**Screening nitrogen-doped crystals for a chosen substitution energy**

I searched 11 nitrogen-doped crystals for one with a substitution energy of 4.568 eV, allowing 0.100 eV either way. The substitution energy of each candidate came from a separate MACE-MPA-0+D3(BJ) calculation in MACE. The table below lists the change in volume per atom for each candidate, as known from earlier calculations.

<table>
<tr><th>candidate</th><th>crystal structure</th><th>defect</th><th>change in volume (%)</th></tr>
<tr><td>SrBi2O6</td><td>P-31m</td><td>N-doped, cell of 27 atoms</td><td>0.1</td></tr>
<tr><td>K2O</td><td>P-3</td><td>N-doped, cell of 27 atoms</td><td>1.5</td></tr>
<tr><td>ZrHf2TiO8</td><td>Pm</td><td>N-doped, cell of 24 atoms</td><td>0.5</td></tr>
<tr><td>GeC</td><td>P3m1</td><td>N-doped, cell of 30 atoms</td><td>0.3</td></tr>
<tr><td>Mo4TeSe5S2</td><td>P3m1</td><td>N-doped, cell of 36 atoms</td><td>−0.8</td></tr>
<tr><td>Na3InP2O8</td><td>C2/m</td><td>N-doped, cell of 42 atoms</td><td>0.3</td></tr>
<tr><td>GaInTeSe</td><td>P3m1</td><td>N-doped, cell of 32 atoms</td><td>−2.7</td></tr>
<tr><td>ZrSnSeS3</td><td>P3m1</td><td>N-doped, cell of 24 atoms</td><td>−1.7</td></tr>
<tr><td>WMo3S8</td><td>Pmm2</td><td>N-doped, cell of 24 atoms</td><td>−1.2</td></tr>
<tr><td>MgZnCdO3</td><td>Cm</td><td>N-doped, cell of 24 atoms</td><td>0.5</td></tr>
<tr><td>RbLaTiO4</td><td>I4mm</td><td>N-doped, cell of 35 atoms</td><td>0.7</td></tr>
</table>

Among nitrogen-doped crystals, a larger change in volume per atom has mostly gone with a higher substitution energy in earlier results. I used that to guide the choice.

The first candidate is N-doped ZrSnSeS3, and its substitution energy comes out at 2.398 eV. Too low, so the next choice is a crystal whose change in volume per atom is larger. That is N-doped SrBi2O6, at 0.1 %, and it comes out at 4.263 eV. This is less than the target, which points toward a larger change in volume per atom. N-doped Na3InP2O8, with 0.3 %, gives 4.633 eV. This crystal is the answer, since its result is within the tolerance of the target.